At which pressure does the product of resistivity and mean free path of CaSi (Cmcm) reach 22.84 ×10⁻¹⁶ Ω m², within 0.10 ×10⁻¹⁶ Ω m²? Calculations with PBEsol in the unnamed code are used to answer this. Calculations are available at 0, 2, 4, 6 and 8 GPa and at no other settings.

We begin at 0 GPa, where the calculation yields 23.99 ×10⁻¹⁶ Ω m². Too high a value from the first run, made at the end of the available range, leaves only one direction open. The next run therefore uses 4 GPa and gives 22.79 ×10⁻¹⁶ Ω m². Here the result agrees with the target of 22.84 ×10⁻¹⁶ Ω m² to within the tolerance, and the search closes after two runs. Between the calculated points, interpolation gives about 3.83 GPa as the setting for exactly 22.84 ×10⁻¹⁶ Ω m².